**Target band gap: a search through crystals of space group R3**

Aim of this series: pick out, from 9 crystals of space group R3, a crystal with a band gap of 1.98 eV within 0.20 eV, calculating one candidate at a time with rSCAN in VASP. The crystal structures had been relaxed with PBEsol before these calculations. The table gives the known mean atomic mass of every candidate.

```
candidate    mean atomic mass (u)
La5AlO9                     57.70
LaRuBi2O6                   75.39
Li2WSnSe6                   79.03
Li2WSnTe6                  108.20
Na3LiNb4O12                 31.98
Li2WSnS6                    50.88
ZnCdSn2O6                   51.12
AlGa3O6                     33.21
Fe2RuBiO6                   51.77
```

The next candidate was chosen using earlier results for crystals of space group R3, in which a higher mean atomic mass mostly came with a smaller band gap.

The first crystal calculated was LaRuBi2O6, with a result of 0.00 eV.

To bring the value up toward the target, a lower mean atomic mass was tried: ZnCdSn2O6, at 51.12 u, which gave 1.94 eV.

That matched the target of 1.98 eV within the tolerance, and the search among crystals stopped here.